Target: surface energy = 1.701 J/m² ± 0.080 J/m². Candidates: 14 films with (100) faces. Method: LDA in VASP 6.6.1, one candidate per run.

Known mean nearest-neighbour distance of the candidates (earlier calculations):

| candidate | crystal structure | film | mean nearest-neighbour distance (Å) |
|---|---|---|---|
| MgSn(100) | Pmmn | 5.3 Å | 2.90 |
| NaAlSi(100) | P4/nmm | 6.1 Å | 2.68 |
| Mg2ZnO3(100) | P2_1/m | 5.1 Å | 1.87 |
| Co3Pd4(100) | C2/m | 10.5 Å | 2.49 |
| Sc2GeTe2Se2(100) | Imm2 | 8.3 Å | 2.64 |
| Ag2HgSiTe4(100) | I-42m | 12.4 Å | 2.58 |
| Al8Co3(100) | C2/m | 8.1 Å | 2.39 |
| TaNbSb2(100) | Imm2 | 7.3 Å | 2.74 |
| ZrO2(100) | Pca2_1 | 10.4 Å | 2.02 |
| NiIr2Si6(100) | Immm | 3.9 Å | 2.31 |
| SrAg2Si2(100) | I4/mmm | 4.3 Å | 2.54 |
| TaNbO5(100) | Pmn2_1 | 9.5 Å | 1.89 |
| InPd2As(100) | Pmn2_1 | 5.3 Å | 2.49 |
| NiSi(100) | Pnma | 5.0 Å | 2.24 |

In earlier results for films with (100) faces, the surface energy mostly falls as the mean nearest-neighbour distance rises: a larger mean nearest-neighbour distance goes with a lower surface energy. The candidates are chosen accordingly.

The first candidate is InPd2As(100), with a surface energy of 1.282 J/m². The value is below the target, which calls for a smaller mean nearest-neighbour distance. NiIr2Si6(100), at 2.31 Å, gives 1.668 J/m². With this result the crystal matches the target of 1.701 J/m² within the tolerance, and the search stops.